The question is which of 9 crystals that contain yttrium has a minimum direct gap of 4.61 eV, within 0.10 eV. We calculate the minimum direct gap one candidate at a time with PBE in SIESTA.

We already have the formation energy of every candidate from earlier calculations. The table sums it up.

| candidate | structure | formation energy (eV/atom) |
|---|---|---|
| YScTa2O8 | I-4 | -3.26 |
| Y2O3 | C2/m | -3.63 |
| Y3ScO6 | R-3 | -3.67 |
| Y2ScAlN4 | I4/mmm | -1.58 |
| YAlN2 | P3m1 | -1.41 |
| YScO3 | R32 | -3.66 |
| CsYF4 | R-3m | -3.80 |
| Y2Sc2AlN5 | C2/m | -1.79 |
| YNbO4 | Cmmm | -3.15 |

Earlier results for crystals that contain yttrium show that a higher formation energy mostly goes with a smaller minimum direct gap. We use that to guide the choice. The first candidate is YScO3, and its minimum direct gap comes out at 4.37 eV. Below target, so on to CsYF4, where the formation energy is lower (-3.80 eV/atom). It gives 7.07 eV. That is too high, so we move to a crystal with a higher formation energy: Y3ScO6, at -3.67 eV/atom. It gives 4.60 eV. The search ends here after three runs: Y3ScO6 gives 4.60 eV, within tolerance of the target of 4.61 eV.